Setting the Debye temperature of CuCl (zinc blende) by varying the share of Cl replaced by Br

Using PBEsol in VASP 6.6.1, we search for the share of Cl replaced by Br at which the Debye temperature of CuCl (zinc blende) equals 190.47 K, give or take 0.60 K. Since calculations could be done at 0, 25, 50, 75 and 100 % only, the question must be answered among these values.

Starting at 0 %, we find 193.43 K. Starting from the end of the range gave a value that was too high. That leaves settings on one side only. With 25 % the result is 193.25 K. The last step went the right way but not far enough, so we move on to 50 %. It gives 190.31 K. Since this is within the tolerance of the target value, the search is complete after three runs.

For reference, the table below gathers all the runs, in the order in which they were made.

\begin{tabular}{lr}
\hline
share replaced (\%) & elastic Debye temperature (K) \\
\hline
0 & 193.43 \\
25 & 193.25 \\
50 & 190.31 \\
\hline
\end{tabular}